At which biaxial strain in the (001) plane does the maximum zone-centre phonon frequency without LO shift of LaS (rock salt) reach 275.08 cm⁻¹, within 2.00 cm⁻¹? We answer this with calculations using PBE in CP2K 2026.2. The available settings are -2.4, -1.6, -0.8 and 0 %. Values between them cannot be run.

We start at -2.4 %. The result is 286.17 cm⁻¹.

The result of the first run, made at the edge of the range of settings, was above the target. This leaves settings on one side only. Of these, -1.6 % is run next, with the result 273.94 cm⁻¹. The target is reached at -1.6 %, where the result is 273.94 cm⁻¹. This required two runs.